Pressure as a route to a target minimum optical phonon frequency in TiNbRu2 (Heusler)

This search looks for the pressure at which the minimum optical phonon frequency of TiNbRu2 (Heusler) equals 190.4 cm⁻¹, to within 1.0 cm⁻¹. All runs are done with r2SCAN in GPAW. Only 0, 5, 10 and 15 GPa are possible as settings for the runs.

Starting at 0 GPa, the calculation gives 181.5 cm⁻¹. The result of the first run, taken at an end of the available settings, is too low. This leaves the settings on one side only. With 10 GPa, the calculation gives 198.8 cm⁻¹.

A linear estimate from the last two runs points to about 5.1 GPa. The closest setting on offer is 5 GPa. It gives 190.5 cm⁻¹. This is within the tolerance. The search is complete.